**Screening crystals of space group P3m1 that contain phosphorus for a chosen density**

Which of these 13 crystals of space group P3m1 that contain phosphorus has a density of 5.61 g/cm³, within 0.05 g/cm³? We calculate the density one candidate at a time with r2SCAN in VASP.

This table gives the known mean atomic mass for every candidate.

```
candidate  mean atomic mass (u)
Ga3SbP2                      65
AlGa2As2P                    58
GaB5As3P3                    37
ScInPN                       51
Ga3InP4                      56
In3P2N                       70
GaIn2BiP2                    95
Al2SbP3                      45
Ga4As3P                      67
Ga8P3N5                      45
AlTlAsP                      84
In3AsPN                      77
In6As5P                      91
```

The choice follows a trend seen for crystals of space group P3m1 that contain phosphorus. Earlier results show that a higher mean atomic mass mostly comes with a higher density.

1. The first calculation, for GaB5As3P3, gives a density of 4.40 g/cm³.
2. The result falls short, so we pick Ga4As3P, whose mean atomic mass is higher at 67 u. We get 5.02 g/cm³.
3. Since that is too low, we choose AlTlAsP, with a higher mean atomic mass of 84 u, and obtain 5.61 g/cm³.

That is close enough to 5.61 g/cm³. This crystal is the answer, and the search took three runs.